## Adjusting the lattice parameter c of Ti3Cu5IrW (Amm2) by varying the pressure

To determine the pressure at which Ti3Cu5IrW (Amm2) attains a lattice parameter c of 14.202 Å, within 0.007 Å, a series of r2SCAN calculations was carried out in VASP 6.6.1. Only the settings 0, 2, 4, 6 and 8 GPa can be examined, as the runs are restricted to these values.

A first run at 0 GPa produces 14.236 Å.

It is known that pressure usually shortens the lattice parameters. As the result so far was too high, the search continued with 2 GPa, yielding 14.201 Å.

That result falls within the tolerance, which brought the search to an end.